# Matching a target maximum zone-centre phonon frequency without LO shift within crystals that contain antimony

We search 10 crystals that contain antimony for a maximum zone-centre phonon frequency without LO shift of 163.74 cm⁻¹ within 7.00 cm⁻¹, computing one candidate at a time with r2SCAN in VASP. For each candidate we already know the mean nearest-neighbour distance from previous calculations, as the table shows.

| candidate | mean nearest-neighbour distance (Å) |
|---|---|
| MgPtSb (half-Heusler) | 2.723 |
| AlSb (rock salt) | 2.865 |
| In7Au4Sb (P-43m) | 2.852 |
| Ga2SbAs (P3m1) | 2.513 |
| RuSbAs (Pmn2_1) | 2.528 |
| In3SbP2 (I-4m2) | 2.621 |
| AlIn2Sb3 (P3m1) | 2.752 |
| MgCuSb (half-Heusler) | 2.679 |
| Ga4SbAs2P (P3m1) | 2.449 |
| KHgSb (P6_3mc) | 3.048 |

Past results for crystals that contain antimony guide the search. In these crystals a larger mean nearest-neighbour distance mostly means a lower maximum zone-centre phonon frequency without LO shift.

The first candidate is AlIn2Sb3, and its maximum zone-centre phonon frequency without LO shift comes out as 313.84 cm⁻¹.

The result lies above the target. You move to a larger mean nearest-neighbour distance and pick KHgSb (3.048 Å), which yields 130.75 cm⁻¹.

The result lies below the target. You move to a smaller mean nearest-neighbour distance and pick AlSb (2.865 Å), which yields 161.84 cm⁻¹.

That matches the target of 163.74 cm⁻¹, and the search ends after three runs.